For Mg2Ge (antifluorite), the question is which pressure gives a minimum direct gap of 0.76 eV within 0.02 eV. It is answered with PBE calculations, run in the unnamed code. Only the settings -2, -1, 0, 0.3, 0.7, 1.5, 3 and 5 GPa are available for runs.

Starting at 5 GPa, the calculation gives 1.43 eV.

The search began at the edge of the available settings, where the result came out too high. This leaves one direction open, and the run with 3 GPa gives 1.25 eV.

A straight line through the last two runs reaches the target at about −2.44 GPa. The nearest available setting is −2 GPa, which gives 0.71 eV.

The runs at −2 GPa and 3 GPa bracket the target. The next run, at 0.3 GPa, gives 0.98 eV.

Since the results at −2 GPa and 0.3 GPa are on opposite sides of the target, a run at 0 GPa, which lies in between, follows. It gives 0.95 eV.

The target lies between the results at −2 GPa and 0 GPa, so the next run is at −1 GPa, between them. It gives 0.83 eV.

No setting reaches the target of 0.76 eV. The neighbouring settings −2 GPa and −1 GPa give results on either side of it, but neither lies within the tolerance. The closer of the two is −2 GPa, with 0.71 eV. A straight line between the two results crosses the target at about −1.58 GPa.

The runs described so far are gathered below, listed in the order in which they were performed.

```
pressure (GPa)	minimum direct gap (eV)
5	1.43
3	1.25
-2	0.71
0.3	0.98
0	0.95
-1	0.83
```